## Target volume per atom within crystals of space group I4/mcm

Among 15 crystals of space group I4/mcm, the search looks for a volume per atom of 15.809 Å³, within 0.500 Å³. Each candidate is calculated in turn with PBEsol in GPAW.

Each candidate's mean atomic mass is known beforehand, as listed below.

| candidate | mean atomic mass (u) |
|---|---|
| CrFe4SiB2 | 40.6 |
| ZrZnO3 | 40.9 |
| Nb5Si3 | 68.6 |
| Mo2B | 67.6 |
| GaSe | 74.3 |
| MnSn2 | 97.5 |
| CuGe2 | 69.6 |
| AgAu2 | 167.3 |
| FeSn2 | 97.8 |
| Co2B | 42.9 |
| InTlS2 | 95.8 |
| Co2Cu | 60.5 |
| Hf2Ge | 143.2 |
| MnFe4SiB2 | 41.0 |
| BaSnO3 | 60.8 |

Earlier results for crystals of space group I4/mcm show that those with a higher mean atomic mass mostly have a larger volume per atom. This guides the choice here.

The search starts with CrFe4SiB2, which gives 9.549 Å³. Below the target. A higher mean atomic mass is tried with InTlS2 (95.8 u), which gives 24.596 Å³. Joining the last two results by a straight line points to a mean atomic mass of about 63.6 u. Among the rest, BaSnO3, at 60.8 u, is closest. Its result is 14.020 Å³. A linear estimate gives a mean atomic mass of about 66.7 u. The closest remaining candidate is Mo2B, at 67.6 u, with 11.924 Å³. Against the rule of thumb, Mo2B moved the result away from the target, so mean atomic mass alone does not decide. The search continues. To bring the value up, GaSe follows, whose mean atomic mass of 74.3 u is higher. Result: 22.184 Å³. That is too high, so a crystal with a lower mean atomic mass is next: Nb5Si3, at 68.6 u. It gives 15.801 Å³. This crystal is the one looked for, found after six runs.